# Locating the strain along [1-100] under uniaxial stress that gives GeTe (R3m) a chosen transverse strain

This brief seeks the strain along [1-100] under uniaxial stress that brings the transverse strain of GeTe (R3m) to -0.23 % within 0.03 %, using WC in Quantum ESPRESSO. The choice of setting is confined to -1, -0.5, +0.5 and +1 %.

Starting at -1 % gives 0.30 %. So far the value is too high. It is known that a crystal that is stretched in one direction usually shrinks across it. Accordingly, -0.5 % is tried next and gives 0.15 %. A straight line through the last two runs reaches the target at about +0.77 %. The nearest available setting is +1 %, which gives -0.30 %. The results at -0.5 % and +1 % lie either side of the target, so +0.5 % comes next. It returns -0.15 %. Neither +0.5 % nor +1 %, adjacent among the available settings, lands within the tolerance of the target value, though -0.23 % lies between their results. Closest: +1 %, giving -0.30 %. Interpolating linearly gives roughly +0.77 %.

Each run mentioned above appears in the following table, earliest first.

```
strain (%),transverse strain (%)
-1,0.30
-0.5,0.15
1,-0.30
0.5,-0.15
```